Calculations with rigid-ion Morse in LAMMPS 22 Jul 2025 are used to find out at which biaxial strain in the (0001) plane the mean nearest-neighbour distance of Mg2SiGeO6 (R3) equals 1.8284 Å, within 0.0004 Å. Only the following settings are available for runs: 0, +0.5, +1 and +1.5 %.

We begin at 0 % and obtain 1.8256 Å. The value so far is too low. Since stretching a crystal usually moves its atoms apart, the next setting should be +0.5 %. The run at +0.5 % gives 1.8285 Å. This result is close enough to the target of 1.8284 Å, and we stop here after two runs.